## Searching crystals that contain arsenic for a given formation energy

Here the aim is to find, among 14 crystals that contain arsenic, one with a formation energy of -0.29 eV/atom, within 0.05 eV/atom. The calculations use PBE in GPAW 26.7.0 and cover one candidate at a time.

The mean atomic mass is already known for all candidates. It is given in the table below.

| candidate | mean atomic mass (u) |
|---|---|
| Rb3As5O9 (P31m) | 45.6 |
| GaTlAsP (Pmm2) | 95.0 |
| Ga3InSb2As2 (Pm) | 89.7 |
| Al2Ga2In4Sb3As5 (Cm) | 87.0 |
| MgPtAs2 (R3m) | 92.3 |
| LiCrAsBr (P3m1) | 53.4 |
| Li2Hg2Sn2Sb3As (Fmm2) | 109.3 |
| In3SbAs2 (Pm) | 102.7 |
| GaInAsP (Pmm2) | 72.6 |
| MnSnSbAsO8 (Cm) | 41.5 |
| MnCu7As4 (Amm2) | 66.6 |
| AlInAsP (Pmn2_1) | 61.9 |
| K6BiAs (P4/mmm) | 64.8 |
| NbGeAsO6 (P312) | 37.4 |

Earlier work on crystals that contain arsenic gives a rule. A higher mean atomic mass mostly means a higher formation energy. The search follows this rule.

MnCu7As4 is the first candidate. Its formation energy is 0.00 eV/atom. Since this is too high, LiCrAsBr is chosen next. Its mean atomic mass, 53.4 u, is lower. It gives -0.59 eV/atom. By a linear estimate, the target needs a mean atomic mass of about 60.1 u. Among the remaining crystals, AlInAsP is closest (61.9 u). It gives -0.39 eV/atom. On a straight line through the last two points, the target lies at a mean atomic mass of about 66.2 u. K6BiAs, with 64.8 u, is nearest among those left. Its result is -0.32 eV/atom. This is the crystal that was looked for. The search ends here.